BaTiO3 (cubic perovskite): search over biaxial strain in the (001) plane for a target mean nearest-neighbour distance

Target for BaTiO3 (cubic perovskite): a mean nearest-neighbour distance of 2.185 Å, within 0.001 Å. I change the biaxial strain in the (001) plane and calculate each setting with MACE-MPA-0 in MACE 0.3.16. My runs have to be done at one of 0, +1, +2 and +3 %.

At +2 % the result is 2.188 Å. Result is too high. From physics, stretching a crystal usually moves its atoms apart. Next I ran +1 %, and it gave 2.185 Å. This is within tolerance, so the search ends after two runs.